# Finding the biaxial strain in its plane at which TaS2 (single layer) reaches a given minimum optical phonon frequency

We wish to determine the biaxial strain in its plane for which TaS2 (single layer) has a minimum optical phonon frequency of 218 cm⁻¹, allowing a tolerance of 1 cm⁻¹. Each trial is a calculation with PBE, carried out in the unnamed code. The search is restricted to the settings at which runs can be performed, namely 0, +1, +2 and +4 %.

The first run, at +4 %, gives 193 cm⁻¹. The first run was placed at one end of the range of settings, and its result came out too low. Only settings on one side are left to try, so the search moves to +1 %, which gives 213 cm⁻¹. Drawing a straight line through the two most recent points, we expect the target at roughly +0.2 %. The closest setting we can use is 0 %. It gives 218 cm⁻¹. The target of 218 cm⁻¹ is reached at 0 %, where the value is 218 cm⁻¹. The search took three runs in total.